# Memo: Young's modulus requirement and candidate selection among crystals that contain arsenic

Using UPET with PET-OMat-S, 11 crystals that contain arsenic are screened one at a time for a Young's modulus of 79.7 GPa, within 0.7 GPa.

Known values of the volume per atom, from earlier calculations, are as follows.

```
candidate           volume per atom (Å³)
NiAs2O6 (P-31m)                     10.2
Ga3As2N (P3m1)                      19.6
Al2GaIn3As6 (Pm)                    26.5
Ga4Sb2AsP (Pm)                      26.1
In5As2P3 (R3m)                      27.7
BiAsSe4 (Cm)                        27.5
Ga2InAs2P (Imm2)                    24.6
Al4In2As3P3 (P3m1)                  24.0
Ga2InAs2P (I-4m2)                   24.6
Ga7Sb2As2P3 (R3m)                   24.2
AlGa4InAs6 (P3m1)                   24.7
```

Among crystals that contain arsenic, a larger volume per atom has mostly gone with a lower Young's modulus in earlier results, and the search uses this as a guide.

Run 1: In5As2P3, with 73.7 GPa.

That is too low, so a crystal with a smaller volume per atom is next: Al2GaIn3As6, with a volume per atom of 26.5 Å³. It gives 76.8 GPa.

Linear estimate from the last two results: a volume per atom of about 25.4 Å³. The closest candidate left is AlGa4InAs6, at 24.7 Å³, which yields 84.8 GPa.

From the last two results, a linear estimate calls for a volume per atom of roughly 25.8 Å³. Next is Ga4Sb2AsP, with 26.1 Å³, returning 79.9 GPa.

Target of 79.7 GPa met. This crystal is the one the search was after.